This section describes a search for the biaxial strain in the (001) plane that brings the minimum direct gap of Al2Ga2As3P (P-4m2) to 1.963 eV, within a tolerance of 0.005 eV. All runs used HSE06@PBE in GPAW 26.7.0. Before these calculations, the structures were relaxed with a different method, r2SCAN. The setting can take only the values -1, -0.5, 0, +0.5 and +1 %, and no other values were available for the calculations.

The first run, at +0.5 %, gives 1.913 eV. This falls short of the target. A second run, at 0 %, is needed to see which way the value moves, and it gives 1.934 eV. Fitting a straight line to the last two points gives an estimate of about -0.69 %. The next run is at the nearest available setting, -0.5 %, and gives 1.949 eV. A straight line through the last two runs reaches the target at about -0.97 %. The nearest available setting is -1 %, which gives 1.962 eV. That result lies within the tolerance, so the search stops after four runs.